### Screening of crystals of space group Cmm2 by minimum direct gap

This entry records a search among 14 crystals of space group Cmm2 for one with a minimum direct gap of 3.14 eV, to within 0.10 eV. Candidates are calculated one after another using r2SCAN in the unnamed code.

For each candidate, the volume per atom is available from earlier work and is summarised here.

| candidate | volume per atom (Å³) |
|---|---|
| TaAu3Te2S2 | 28.367 |
| Mg3Zn2Hg3Se8 | 26.496 |
| AlGa3Sb2As2 | 25.818 |
| ZrSiGe2O8 | 9.794 |
| SrZrAg2S4 | 22.168 |
| V2MoO8 | 13.135 |
| Ba3HfTi2O9 | 13.539 |
| Mg2BiSb3O12 | 11.577 |
| Mg2Sb3AsO12 | 10.745 |
| Si5GeSn2 | 23.744 |
| BaZrAg2Te4 | 35.233 |
| ZnCd3Se2S2 | 25.448 |
| HfSiGe2O8 | 9.725 |
| Mg2TaSb3O12 | 11.290 |

Among crystals of space group Cmm2, a larger volume per atom has in earlier results mostly gone with a smaller minimum direct gap, and the selection is made accordingly.

The search began with BaZrAg2Te4. Its minimum direct gap came out as 1.77 eV.

The result falls short of the target. The next candidate is therefore Si5GeSn2, whose volume per atom is smaller at 23.744 Å³. Its result was 0.40 eV.

The result for Si5GeSn2 moved away from the target, contrary to the rule of thumb. The volume per atom is evidently not the sole factor. The search continues. As the value is too low, the search moved to a smaller volume per atom, choosing HfSiGe2O8 (9.725 Å³). The calculation gave 3.11 eV.

The result matches the target of 3.14 eV, so this is the crystal that was looked for. The search took three runs.